## Strain along [0001] under uniaxial stress and the mean nearest-neighbour distance of BaTiO3 (R3m): locating a target value

The task is to find the strain along [0001] under uniaxial stress at which BaTiO3 (R3m) has a mean nearest-neighbour distance of 2.0681 Å. A deviation of 0.0010 Å is allowed. Each run is a calculation with PBEsol, done in VASP. Calculations are available only at -3, -1.5, 0, +1.5 and +3 %.

At +1.5 %, the first calculation gives 2.0583 Å.

The value falls short of the target. A second point is needed to see the trend. At 0 % we get 2.0633 Å.

Draw a straight line through the last two results. It meets the target near -1.4 %. We run at -1.5 %, the closest setting. The result is 2.0682 Å.

This is within the tolerance, so the search ends.